**Screening crystals of space group Amm2 that contain cobalt for a given volume per atom**

Which of these 12 crystals of space group Amm2 that contain cobalt comes to a volume per atom of 10.817 Å³, within 0.200 Å³? Each is calculated in turn with PET-OMat-S using UPET. Below, the mean atomic mass is listed for each candidate. These values are already known.

<table>
<tr><th>candidate</th><th>mean atomic mass (u)</th></tr>
<tr><td>Fe3Co5B4</td><td>42</td></tr>
<tr><td>FeCo9</td><td>59</td></tr>
<tr><td>Ta2Co3Mo3</td><td>103</td></tr>
<tr><td>Co3Ni3W2</td><td>90</td></tr>
<tr><td>CoCuBC</td><td>36</td></tr>
<tr><td>Al5CoPt3Ru</td><td>88</td></tr>
<tr><td>Fe2CoNi2Pd3</td><td>76</td></tr>
<tr><td>Fe6CoPd</td><td>63</td></tr>
<tr><td>CoCu</td><td>61</td></tr>
<tr><td>Zr2CoAg</td><td>87</td></tr>
<tr><td>Al5CoNiPt2Ru</td><td>74</td></tr>
<tr><td>Fe3CoAuPd</td><td>88</td></tr>
</table>

Among crystals of space group Amm2 that contain cobalt, a higher mean atomic mass has mostly gone with a larger volume per atom in earlier results, and the search uses this. The first candidate is CoCu, with a volume per atom of 11.346 Å³. This is too high, so a crystal with a lower mean atomic mass is next: Fe3Co5B4, with 42 u. It gives 8.791 Å³. Based on a straight line through the last two values, the target lies at a mean atomic mass of approximately 57 u. The closest candidate not yet calculated is FeCo9, at 59 u, and its result is 10.763 Å³. This result lies within the tolerance, which identifies the crystal being searched for.